Using PET-OMat-S in UPET, we search for the strain along [001] under uniaxial stress at which the volume per atom of AlInAsP (Pmm2) equals 24.90 Å³ within 0.02 Å³. The settings you can choose from are -1.5, 0, +1.5 and +3 %, and nothing in between can be run.

Our first run is at +1.5 %. The result is 24.95 Å³. The current value is too high. We know that stretching a crystal usually gives it more volume. That points to -1.5 % as the next setting, and it gives 24.70 Å³.

The target lies between the results at -1.5 % and +1.5 %, so the next run is at 0 %, between the two. It gives 24.83 Å³. No setting reaches the target. The neighbouring settings 0 % and +1.5 % give results on either side of 24.90 Å³, but neither is within the tolerance. The closest is +1.5 %, with 24.95 Å³. A straight line between the two results reaches 24.90 Å³ at about +0.9 %.